# A target elastic constant C44 among crystals that contain oxygen

Sought: a crystal among 13 crystals that contain oxygen with an elastic constant C44 of 90.7 GPa, to within 3.0 GPa. Calculations use MACE-MPA-0 in MACE, one candidate after another.

Earlier calculations supply the formation energy for all candidates, which are listed here.

| candidate | structure | formation energy (eV/atom) |
|---|---|---|
| MgTiO3 | cubic perovskite | −2.65 |
| Sr3Zr2SnO9 | P4/mmm | −3.01 |
| YTiAl2O6 | R3 | −3.15 |
| Li7AuO4 | R-3m | −1.46 |
| Ba3ZrTi2O9 | P-3m1 | −3.27 |
| InNO4 | P3_121 | −0.63 |
| LaScAl2O6 | P4/mmm | −3.23 |
| Zn2CdO3 | P6_3mc | −1.39 |
| KSbO2 | R-3m | −1.35 |
| Ba2SrTi3O9 | P-3m1 | −3.24 |
| Cd2Sb2O7 | Fd-3m | −1.51 |
| ScBO3 | R-3c | −3.18 |
| Mg2Cu3O5 | R3m | −1.41 |

Within crystals that contain oxygen, formation energy and elastic constant C44 mostly move in opposite directions in earlier results, with a higher formation energy giving a lower elastic constant C44. This guides which candidate comes next. YTiAl2O6 comes first. Its elastic constant C44 is 83.7 GPa. The result is too low. Next is Ba3ZrTi2O9, whose formation energy is lower at −3.27 eV/atom, and it gives 90.2 GPa. It is therefore the crystal that was sought, and no further candidates need checking.